K2ScTlBr6 (Fm-3m): reaching a target band gap by varying the pressure

For K2ScTlBr6 (Fm-3m), we look for the pressure that brings the band gap to 3.4 eV, allowing a tolerance of 0.1 eV. Each run is an HSE06 calculation in VASP 6.6.1. The crystal structures were not relaxed with the same method. That step had already been done with PBEsol. For this question, results are available only for 0, 2, 4 and 8 GPa.

A first run at 0 GPa gives a value of 3.8 eV. Too high at the first, end-of-range setting. That leaves settings on one side only. The next, 4 GPa, gives 3.1 eV. If we draw a straight line through the last two results, it meets the target near 2.3 GPa. We therefore run at 2 GPa, the closest available setting, and obtain 3.4 eV. That lies close enough to the target of 3.4 eV, and the search is complete after three runs.